Calculations at the PBEsol level in VASP were used to locate the share of B replaced by Ga at which BP (zinc blende) attains a Poisson's ratio of 0.134, to within 0.005. Runs can be carried out only at 0, 25, 50, 75 and 100 %, with no intermediate settings.

We began at 75 %, which yields 0.233. As the value exceeds the target and one run alone gives no indication of direction, we tried 25 % next and obtained 0.182. The last step went in the right direction but not far enough, so we continued further to 0 %, which gives 0.135. With this result inside the tolerance, the search stops, having taken three runs in total.